The question is which of 12 crystals that contain indium has a band gap of 1.902 eV, within 0.080 eV. The band gap is calculated for one candidate at a time, with MS2 in GPAW 26.7.0. All structures had already been relaxed with PBEsol. This is a different method from the one used for the values. For every candidate, the mean atomic mass is known beforehand. The following table gives it.

| candidate | mean atomic mass (u) |
|---|---|
| Ga5InSbAs2P3 (Pm) | 69.00 |
| In2BP3 (P3m1) | 55.56 |
| LaScIn2O6 (R3) | 50.95 |
| Ti3InC (Pm-3m) | 54.09 |
| Ga3InP4 (Cm) | 55.99 |
| In2O3 (R-3c) | 55.53 |
| InSe (Pnnm) | 96.90 |
| Ga3InAs2N2 (Pm) | 62.73 |
| Ga3InCd2O8 (R-3m) | 48.34 |
| AlInP2 (P-4m2) | 50.94 |
| Ga3InSb4 (P-4m2) | 101.38 |
| In2AsP (R-3m) | 83.88 |

Earlier results for crystals that contain indium show a pattern. Those with a higher mean atomic mass mostly have a smaller band gap. This guides our choice among them.

We start with InSe. The calculation gives 0.551 eV. Since the result is too low, the next candidate has a lower mean atomic mass. It is Ga5InSbAs2P3, whose mean atomic mass is 69.00 u. The calculation gives 0.656 eV. This result is too low. A crystal with a lower mean atomic mass is tried next. That is AlInP2, with a mean atomic mass of 50.94 u. It gives 1.890 eV. This value is close enough to 1.902 eV. The search is complete after three runs.